**Setting the mean nearest-neighbour distance of CsLi3S2 (P-3m1) through the biaxial strain in the (0001) plane**

At which biaxial strain in the (0001) plane does the mean nearest-neighbour distance of CsLi3S2 (P-3m1) come to 2.5099 Å, within 0.0007 Å? I answered this with calculations using PW91 in GPAW 26.7.0. Only -2, -1, 0 and +1 % can be used as settings.

I started at 0 %, which gives 2.5200 Å. At this point the result was too high. It is known that stretching a crystal usually moves its atoms apart, so the next run used -1 % and gave 2.5146 Å. Drawing a straight line through the two most recent results puts the target at roughly -1.9 %. The nearest setting I can use is -2 %. It gives 2.5096 Å. That is close enough to the target of 2.5099 Å, and no further runs were needed.